For GeTe (R3m), the goal is a lattice parameter c of 11.0281 Å, with a tolerance of 0.0200 Å. The setting to vary is the share of Ge replaced by Pb, and each run is a PBEsol calculation in GPAW 26.7.0. The available runs cover 0, 50, 75 and 100 % and nothing in between.

A first run at 0 % returns 10.4504 Å. With the first run at an extreme setting already falling short, the search can move in one direction only. It continues with 75 % and obtains 11.0752 Å. One result at 0 % lies on one side of the target and one at 75 % on the other, so we run at 50 % in between and obtain 11.0309 Å. This result falls inside the tolerance, and the search stops here. Exactly 11.0281 Å would lie at about 49.8 %, judging by interpolation between the runs.